# Searching crystals that contain tungsten for a wanted density of states near the Fermi level

I am searching 8 crystals that contain tungsten for a density of states near the Fermi level of 0.53 states/eV per atom, within 0.02 states/eV per atom, calculating one candidate at a time with r2SCAN in GPAW. For each candidate I already have the mean atomic mass:

```
candidate        mean atomic mass (u)
Co5IrWMo (Amm2)                  95.8
Ta2NbW3 (Cmmm)                  167.7
TiWSi4 (Amm2)                    57.3
Ru3W (R-3m)                     121.8
VW3N5 (Cm)                       74.7
WMoSi3Ge (Amm2)                  72.8
Nb2PtW (Amm2)                   141.2
NiW (P4/mmm)                    121.3
```

For crystals that contain tungsten, earlier results suggest that when the mean atomic mass is higher, the density of states near the Fermi level is mostly higher as well. That guides my next pick. For NiW, the first candidate, the result is 0.84 states/eV per atom. To bring the value down I chose Co5IrWMo, whose mean atomic mass of 95.8 u is lower. Its result is 0.52 states/eV per atom. This is within tolerance, so the search ends here after two runs.